The aim was to find which of 11 crystals that contain gallium had a band gap of 0.839 eV, within 0.040 eV. The band gap was calculated for one candidate at a time with SCAN in GPAW 26.7.0. All structures were taken from prior relaxations with HSE06.

For all candidates, the mean atomic mass was known beforehand:

| candidate | mean atomic mass (u) |
|---|---|
| AlGaCu2Te4 (I-4) | 92 |
| AlGaAg2O4 (P-3m1) | 47 |
| GaCuO2 (R-3m) | 41 |
| GaAgO2 (P6_3/mmc) | 52 |
| GaCuTe2 (I-42d) | 97 |
| AlGaCu2Se4 (I-4) | 67 |
| AlGaCu2S4 (I-4) | 44 |
| AlGaCu2Te4 (Pc) | 92 |
| GaInS2 (R3m) | 62 |
| GaBN2 (P-4m2) | 27 |
| AlGaAg2O4 (P-6m2) | 47 |

Earlier data on crystals that contain gallium linked a higher mean atomic mass with a smaller band gap in most cases. This relation, limited to crystals that contain gallium, directed the search. The first candidate was AlGaAg2O4 (P-6m2), with a calculated band gap of 1.331 eV. Too high. A higher mean atomic mass was sought, and GaInS2, at 62 u, gave 0.833 eV. Target met by GaInS2: 0.833 eV, after two runs.